## Target effective electron mass within crystals that contain tin

Among 13 crystals that contain tin, one with an effective electron mass of 0.30 mₑ, within 0.02 mₑ, is sought. Each candidate gets its own LAK calculation in VASP. Minimum direct gap of each candidate, from earlier calculations:

| candidate | structure | minimum direct gap (eV) |
|---|---|---|
| Na2WSnO6 | R-3 | 3.6 |
| SiGeSn2O8 | C2/m | 2.4 |
| Si5Sn | I-4m2 | 0.8 |
| K2GeSnCl6 | Pm | 3.5 |
| SnO2 | P3_221 | 2.4 |
| HfSnO4 | P-42_1m | 3.5 |
| GeSnO3 | Amm2 | 3.4 |
| Hf3SnO8 | C222 | 4.9 |
| BaHf2SnO6 | P4/mmm | 3.5 |
| BaSrZrSnO6 | F-43m | 5.2 |
| HfGe2SnO8 | Cmm2 | 2.6 |
| HfSnO3 | R3m | 3.3 |
| GeSnO4 | P-42_1m | 1.9 |

Guide for the choice: in earlier results for crystals that contain tin, minimum direct gap and effective electron mass mostly rise together, a larger minimum direct gap with a larger effective electron mass.

HfSnO3 is calculated first and gives 0.41 mₑ. The value lies above the target. A smaller minimum direct gap is called for, and HfGe2SnO8, at 2.6 eV, gives 0.30 mₑ. This is the crystal sought, and the search ends.